Of 9 films that contain selenium, the one whose ionisation energy equals 5.518 eV to within 0.060 eV is to be identified. Calculations are done singly, with r2SCAN using the unnamed code.

The table below lists the mean nearest-neighbour distance of the candidates, taken from previous calculations.

```
candidate	crystal structure	film	mean nearest-neighbour distance (Å)
Rb2Se(110)	antifluorite	5.7 Å	3.350
Ag2SeO4(001)	Fddd	9.4 Å	1.863
ZnAl4As4Se(11-20)	R3m	8.0 Å	2.408
Lu2Se3(010)	Immm	8.3 Å	2.730
Cd5Se4S(100)	Imm2	6.5 Å	2.564
ScInSe2(11-20)	R3m	7.6 Å	2.637
Ag3PSe4(100)	Pmn2_1	3.9 Å	2.346
MnZn4Se5(11-20)	R3m	6.1 Å	2.412
MgCdSe2(11-20)	R3m	4.3 Å	2.519
```

For films that contain selenium, previous results indicate that the ionisation energy is mostly lower when the mean nearest-neighbour distance is larger. This is used to order the candidates. For Rb2Se(110), the first candidate, the calculation gave 3.244 eV. The result falls short of the target. The next candidate is therefore MnZn4Se5(11-20), whose mean nearest-neighbour distance is smaller at 2.412 Å. Its result was 5.486 eV. This identifies the crystal in question, and no further candidates were examined.